Which of 14 germanium-doped crystals has a substitution energy of 2.5 eV, within 0.1 eV? Candidates were calculated one after another with PET-OMat-S in UPET 0.3.1.

Values of the distance to the site's neighbours from earlier calculations are available for all candidates and are collected in the table below.

```
candidate  crystal structure                                                               defect  mean distance to neighbours (Å)
Be4NiSi                F-43m                                           Ge-doped, cell of 24 atoms                             2.22
Si2N2O                Cmc2_1                                           Ge-doped, cell of 30 atoms                             1.82
ZnSiN2                Pna2_1                                           Ge-doped, cell of 32 atoms                             1.86
AuSb2                   Pa-3                                           Ge-doped, cell of 24 atoms                             2.70
Al2PN                    R3m                                           Ge-doped, cell of 28 atoms                             2.40
Ga4As3P                P-43m                                           Ge-doped, cell of 32 atoms                             2.47
Al5GaAs6                Pmm2                                           Ge-doped, cell of 48 atoms                             2.44
PbO2                    Pa-3                                           Ge-doped, cell of 48 atoms                             1.98
GaAlN2                 P-4m2                                           Ge-doped, cell of 32 atoms                             2.29
GaIn2Te3               P-3m1                                           Ge-doped, cell of 24 atoms                             3.03
ZrCuSiAs              P4/nmm                                           Ge-doped, cell of 32 atoms                             2.63
ScAlCl6                  R-3                                           Ge-doped, cell of 32 atoms                             2.52
Ga3In5Ir4              P-43m                                           Ge-doped, cell of 24 atoms                             2.63
BaAl4                 I4/mmm  Ge-doped, +1.5% biaxial strain in the (001) plane, cell of 25 atoms                             2.72
```

The choice of the next candidate was based on earlier results for germanium-doped crystals, in which a larger distance to the site's neighbours mostly accompanies a lower substitution energy.

Starting with Ge-doped PbO2, we obtain a substitution energy of -1.4 eV. Being too low, the value calls for a smaller distance to the site's neighbours. For Ge-doped Si2N2O, with 1.82 Å, the result is 2.8 eV. From the last two results, a straight line meets the target at a distance to the site's neighbours of roughly 1.83 Å. Among those left, Ge-doped ZnSiN2 is nearest with 1.86 Å, and its result is 2.5 eV. With this result within the tolerance, the crystal meets the target of 2.5 eV, and no further candidates were examined.